### Searching among crystals of four elements for a given Debye temperature

In this exercise, the Debye temperature of 10 crystals of four elements is calculated candidate by candidate with PET-OMat-S in UPET 0.3.1, until one is found at 215.15 K within 20.00 K.

We begin from the values of mean nearest-neighbour distance found in earlier calculations, which are given for each candidate in the table.

```
candidate    structure  mean nearest-neighbour distance (Å)
ScGaB2N4         P-42m                               1.7449
HfTi2V2N5         R-3m                               2.1175
Sc2TaNbN4        P-6m2                               2.2165
LaCeAl2Si2        Imm2                               2.7002
Si4Ge5Sn2C        P3m1                               2.3440
MnCoNiPt          Pmm2                               2.5739
HfTi2C2N          I4mm                               2.1306
GaIn3Hg2Se8         C2                               2.5850
AlB3As2P2          R3m                               2.0618
Co4Ni2Cu5Pt       Pmm2                               2.4934
```

Since earlier results for crystals of four elements show that a larger mean nearest-neighbour distance mostly accompanies a lower Debye temperature, we let the mean nearest-neighbour distance guide the choice.

The first calculation, for GaIn3Hg2Se8, yields a Debye temperature of 167.60 K.

The result falls short of the target. We therefore turn to Co4Ni2Cu5Pt, whose mean nearest-neighbour distance is smaller at 2.4934 Å, and obtain 362.16 K.

Assuming a straight-line relation between the last two results, we arrive at a mean nearest-neighbour distance of about 2.5626 Å. Taking MnCoNiPt, at 2.5739 Å the nearest remaining, we find 353.18 K.

Let us summarize the search. Following its rule and the results gathered, one expects the desired crystal to have a mean nearest-neighbour distance no lower than 2.5739 Å and no higher than 2.5850 Å. Inspection of the remaining candidates shows that none has a mean nearest-neighbour distance in this interval, so the search yields no crystal. For comparison, GaIn3Hg2Se8 gave the closest value, 167.60 K, over the three runs carried out.